This page records a search for the biaxial strain in the (0001) plane at which the mean nearest-neighbour distance of CoCuPt (P3m1) comes to 2.5566 Å, with a tolerance of 0.0004 Å. All runs use PET-OMat-S in UPET. Any answer must be taken from the settings that can actually be run, which are 0, +1.5, +3 and +4.5 %.

At 0 %, the first value obtained is 2.5622 Å. The first run used the setting at one end of the range, and its value came out too high. That leaves only the settings on one side, so +3 % is tried next. It gives 2.5564 Å. The result lies within the tolerance, which ends the search after two runs. If we interpolate between the runs, exactly 2.5566 Å corresponds to about +2.90 %.